Which biaxial strain in the (001) plane gives PtRhO4 (Pmmm) a volume per atom of 11.552 Å³, within 0.040 Å³? Runs with SevenNet-0 in SevenNet are carried out until this is settled. Each run must use one of the following settings: -2.4, -1.2, 0, +1.2 and +2.4 %.

Starting at 0 %, the value comes out as 11.155 Å³. It is known that stretching a crystal usually gives it more volume. With the present value too low, the search therefore continues with +1.2 %, and the result is 11.342 Å³.

According to a straight line through the last two points, the target lies at roughly +2.5 %. At +2.4 %, the nearest available setting, the value is 11.537 Å³. This result lies within the tolerance of the target, and the search ends here.